The aim of this series of runs is to find the biaxial strain in the (100) plane at which the minimum direct gap of MgSiN2 (Pna2_1) reaches 4.587 eV, within 0.009 eV. Each run is a PBEsol calculation in VASP. Calculations in this data set can be run only at -3, -2, -1 and 0 %, and no intermediate settings are available.

The search begins at 0 %, where the result is 4.484 eV. The search began at one end of the settings, where the result turned out too low. Only one direction was left open after that, and the following run, at -1 %, gave 4.592 eV. As this lies within the tolerance of the target, the search ended at this point.